### Finding the biaxial strain in the (001) plane for a set band gap in C (diamond)

This entry finds the biaxial strain in the (001) plane at which the band gap of C (diamond) reaches 5.68 eV, within 0.02 eV. Calculations with GFN1-xTB in tblite supply each value. Runs are possible at -3, -2, -1 and 0 % only.

The initial setting is 0 %, and the result is 6.04 eV. The first result, from a setting at the end of the range, lies above the target. The remaining settings all lie on one side, and the search picks -2 % from them. This run returns 5.81 eV.

By a linear estimate from the last two runs, the target lies at about -3.1 %. At the nearest setting, -3 %, the result is 5.69 eV. This lies within the tolerance, so the search stops here.